## The density of GaSe (P6_3/mmc) as a function of biaxial strain in the (0001) plane

This section determines the biaxial strain in the (0001) plane at which GaSe (P6_3/mmc) attains a density of 4.88 g/cm³, within 0.01 g/cm³, using SevenNet-l3i5+D3(BJ) calculations carried out in SevenNet 0.13.0. Calculations are available at -1, 0, +1 and +2 % and at no other settings.

We begin at 0 %, where the calculation yields 5.02 g/cm³. It is known that stretching a crystal usually lowers its density. Given a value that is too high, the search turns to +1 %, where the result is 4.95 g/cm³. Drawing a straight line through the two latest points, one expects the target at roughly +2.0 %. At +2 %, the nearest setting available, the calculation gives 4.88 g/cm³. This lies within the tolerance of the target, and the search ends after three runs.